The number of layers is to be found at which SnPbO2 (P4mm) has an energy above the bulk of 0.550 J/m², within 0.020 J/m². Calculations are done with rev-vdW-DF2 in VASP. No settings other than 1, 2, 3 and 5 layers are available for runs.

A first run at 3 layers gives 0.665 J/m². This is too high. With one run, the direction is not yet known, so a second run is made at 1 layer, giving 0.438 J/m².

A run at 2 layers follows, between 1 layer and 3 layers, whose results enclose the target. It gives 0.556 J/m². This result lies within the tolerance, so no further runs are needed. Total: three runs.